# Search over share of P replaced by As for a target lattice parameter b of Au2P3 (C2/m)

The aim is to find the share of P replaced by As at which Au2P3 (C2/m) has a lattice parameter b of 15.430 Å, within 0.020 Å. Each run is a PBEsol calculation in Quantum ESPRESSO. Only the settings 0, 16.7, 66.7, 83.3 and 100 % are available for runs.

The search begins at 16.7 %, which gives 14.569 Å. The value is too low, and a single point gives no direction. A second run at 83.3 % gives 15.439 Å. That meets the target of 15.430 Å. Search complete. By interpolation, the setting for exactly 15.430 Å is about 82.6 %.